Among 9 crystals that contain beryllium, we searched for one with an effective hole mass of 0.270 mₑ to within 0.020 mₑ. Each candidate was calculated in turn with WC as implemented in GPAW 26.7.0. All structures were first relaxed with PBEsol, a method other than the one used here.

For each candidate, the minimum direct gap has been calculated previously. The values are collected below.

| candidate | minimum direct gap (eV) |
|---|---|
| Be2CdN2 (P-3m1) | 1.564 |
| Be2HgS3 (P3m1) | 1.050 |
| CaBe2N2 (P-3m1) | 2.845 |
| ZnBe2Cd3Se6 (P1) | 1.226 |
| ZnBe2N2 (P-3m1) | 3.573 |
| MgBe2N2 (P-3m1) | 5.070 |
| BeCd2Te2Se (I-4m2) | 0.924 |
| Zn2BeS3 (Imm2) | 2.854 |
| BeO (wurtzite) | 7.451 |

Earlier results for crystals that contain beryllium show that those with a larger minimum direct gap mostly have a larger effective hole mass. This trend guides the choice of candidates. For the first candidate, Zn2BeS3, the effective hole mass came out as 0.445 mₑ. To lower the result, the next candidate needed a smaller minimum direct gap. ZnBe2Cd3Se6, with 1.226 eV, gave 0.267 mₑ. It is therefore the crystal that was looked for. The search required two runs.